We look for an elastic constant C44 of 4.9 GPa, within 1.0 GPa, among 10 crystals that contain arsenic, calculating one candidate at a time with PBEsol in GPAW 26.7.0. The table below lists the formation energy of every candidate, taken from earlier calculations.

\begin{tabular}{lrr}
\hline
candidate & structure & formation energy (eV/atom) \\
\hline
In2CdSiAs4 & I-42m & -0.1465 \\
MgSnAs2 & I-42d & -0.2717 \\
SrLiAs & P-6m2 & -0.9391 \\
Mg3As2 & P-3m1 & -0.6041 \\
WSiAs & P4/nmm & -0.1402 \\
Ga4InAs5 & I-4 & -0.2842 \\
K4ZnAsP & R3m & -0.3998 \\
Al4SbAs3 & I-42m & -0.3392 \\
KSnAs & P6\_3mc & -0.3932 \\
In3AsP2 & I-4m2 & -0.2107 \\
\hline
\end{tabular}

In earlier results for crystals that contain arsenic, the elastic constant C44 mostly rises with the formation energy, so a higher formation energy points to a higher elastic constant C44. This guides our choice. Candidate one is KSnAs, and its elastic constant C44 is 16.3 GPa. To come down, we choose K4ZnAsP, whose formation energy is lower, at -0.3998 eV/atom. Its result is 4.8 GPa. K4ZnAsP meets the target with 4.8 GPa, after two runs.